The aim is to find the biaxial strain in the (010) plane at which the density of Al3In5N8 (C2/m) reaches 6.90 g/cm³, within 0.01 g/cm³. Calculations with SevenNet-l3i5 in SevenNet 0.13.0 are used to answer this. Because the runs were restricted to -0.5, 0, +0.5 and +1 %, intermediate settings are not considered here.

At 0 %, the initial calculation yields 6.99 g/cm³. As the result is too high and stretching a crystal usually lowers its density, the search moves to +1 %. That run gives 6.90 g/cm³. In total two runs were needed, as this result falls within the tolerance.